Using PBEsol in VASP 6.6.1, the volume per atom is calculated for one candidate after another, in order to find which of 15 crystals that contain aluminium reaches 23.285 Å³ within 0.700 Å³.

The following table gives the mean atomic mass of all candidates, as known beforehand.

```
candidate	structure	mean atomic mass (u)
LaTi2AlO6	Pmn2_1	35.76
Al2GaP3	C222_1	36.10
Al2CdTe2Se2	C2	82.79
Ti6AlSn	P-6m2	54.11
Al3GaAs2N2	R3m	41.07
VAlO4	Cmcm	23.65
TaAl2SbO8	P2	40.39
Al3FeNi2	P-3m1	42.36
Al5Ni4	I4/mmm	41.08
AlGa6As7	R3m	69.27
AlIn6Sb2As5	Cm	95.29
Al2In2SbAs3	C2	78.77
Al3Cu	R-3m	36.12
Al3BSb2As2	Pmm2	60.64
Y2AlN3	Immm	41.14
```

Among crystals that contain aluminium, a higher mean atomic mass has in earlier results mostly gone with a larger volume per atom, and the search is guided accordingly.

Starting with Al2GaP3, the calculated volume per atom is 20.352 Å³. As the value falls short of the target, the next candidate should have a higher mean atomic mass. This is Al3FeNi2, at 42.36 u, which gives 11.614 Å³. The value for Al3FeNi2 departs from the target, contrary to expectation from the mean atomic mass. Other factors evidently play a part. The search proceeds. Since the value is too low, a candidate with a higher mean atomic mass is chosen, namely Al2In2SbAs3 (78.77 u). The calculation gives 26.851 Å³. A straight line through the last two results puts the target at a mean atomic mass of about 70.25 u. Of the crystals left, AlGa6As7 comes nearest, with 69.27 u. It gives 22.719 Å³. The result matches the target of 23.285 Å³ within the tolerance, so this crystal is the one looked for, found after four runs.